Screening of films with (100) faces for a target ionisation energy

Target: an ionisation energy of 5.8 eV within 0.1 eV, among 11 films with (100) faces. Each candidate was calculated individually with r2SCAN using VASP.

For each candidate, the mean nearest-neighbour distance is available from earlier calculations and is given in the following table.

\begin{tabular}{lrrr}
\hline
candidate & crystal structure & film & mean nearest-neighbour distance (Å) \\
\hline
NaAlSi(100) & P4/nmm & 8.2 Å & 2.69 \\
Al5AsP4(100) & Imm2 & 3.9 Å & 2.29 \\
BaZrS3(100) & Pnma & 10.6 Å & 2.61 \\
Ga2In3P5(100) & I-4m2 & 6.0 Å & 2.45 \\
Sc5InN6(100) & C2/m & 14.3 Å & 2.17 \\
SiGeO4(100) & Cmmm & 12.1 Å & 1.77 \\
CsCSN(100) & Pnma & 11.9 Å & 1.79 \\
CsCrCl3(100) & C2/m & 6.2 Å & 2.62 \\
LiC(100) & Immm & 5.4 Å & 1.71 \\
Zn2AgBO4(100) & I-42m & 9.5 Å & 1.70 \\
NaNiO2(100) & C2/m & 10.0 Å & 1.97 \\
\hline
\end{tabular}

Among films with (100) faces, a larger mean nearest-neighbour distance has mostly gone with a lower ionisation energy in earlier results, and the selection was made accordingly. The calculation for NaAlSi(100), taken first, yields 3.4 eV. Since the value falls short of the target, Sc5InN6(100) was taken next because of its smaller mean nearest-neighbour distance of 2.17 Å. The result is 3.5 eV. To raise the result, a candidate with a smaller mean nearest-neighbour distance was selected: Zn2AgBO4(100), with 1.70 Å. It gives 6.6 eV. A straight line through the last two points reaches the target at a mean nearest-neighbour distance of about 1.82 Å. Among the candidates not yet calculated, CsCSN(100) (1.79 Å) is closest and yields 5.8 eV. The result matches the target of 5.8 eV within the tolerance, so this is the crystal sought.